Adjusting the strain along [100] under uniaxial stress to reach a set volume per atom in Co2PdPt3Si3 (Amm2)

At which strain along [100] under uniaxial stress does the volume per atom of Co2PdPt3Si3 (Amm2) come to 13.830 Å³, within 0.004 Å³? This was determined from PET-OMat-S calculations performed in UPET 0.3.1. Runs are available at 0, +0.75, +1.5 and +2.25 % and at no other settings.

We began at +1.5 %, which yielded 13.887 Å³.

The current result was too high, and given that stretching a crystal usually gives it more volume, the appropriate next setting was 0 %. This run returned 13.830 Å³.

With this value inside the tolerance, the search was concluded.